Calculations with MACE-MPA-0 in MACE 0.3.16 are used to locate the pressure at which LiAl2Ni (Heusler) has a lattice parameter a of 5.828 Å, within 0.006 Å. Calculations are available only at 0, 2, 4 and 8 GPa.

The search starts at 8 GPa, where the result is 5.739 Å. So far the value is too low. It is known that pressure usually shortens the lattice parameters. The next run accordingly used 4 GPa and obtained 5.797 Å. A straight line through the last two runs reaches the target at about 1.9 GPa. The nearest available setting is 2 GPa, which gives 5.829 Å. With this result inside the tolerance, the search is complete.

The table below lists all runs described above in the order in which they were carried out.

| pressure (GPa) | a (Å) |
|---|---|
| 8 | 5.739 |
| 4 | 5.797 |
| 2 | 5.829 |